# A worked example: setting the minimum direct gap of ZrO2 (P4_2/nmc) through the strain along [001] under uniaxial stress

In this example we ask at which strain along [001] under uniaxial stress the minimum direct gap of ZrO2 (P4_2/nmc) reaches 4.12 eV, within 0.01 eV. We answer the question with calculations using PBEsol in Quantum ESPRESSO. In the present case, a calculation can be run at -2.4, -1.2, 0, +1.2 and +2.4 % only.

Our starting point is +2.4 %, which gives 4.17 eV. Since the first run sat at the edge of the available settings and its value was too high, the remaining settings all lie on one side. Of these, +1.2 % is tried next and gives 4.15 eV.

We moved the right way, but not far enough. The next run is therefore at 0 %, further on, and gives 4.12 eV. Since this value is close enough to the target of 4.12 eV, the search is complete. It took three runs.